Setting the in-plane stress of AuPt (R-3m) by way of the biaxial strain in the (0001) plane

At which biaxial strain in the (0001) plane does the in-plane stress of AuPt (R-3m) reach 2.2 GPa, within 0.5 GPa? Calculations with PBEsol in GPAW should answer this. Keep in mind that runs are restricted to -1.6, -0.8, +0.8 and +1.6 %.

The search begins at +1.6 %, with a result of 4.3 GPa. We are too high at the moment. Since more stretching needs more tensile stress, +0.8 % is the sensible next step. It comes out at 2.3 GPa. That is within the tolerance, so the search stops here.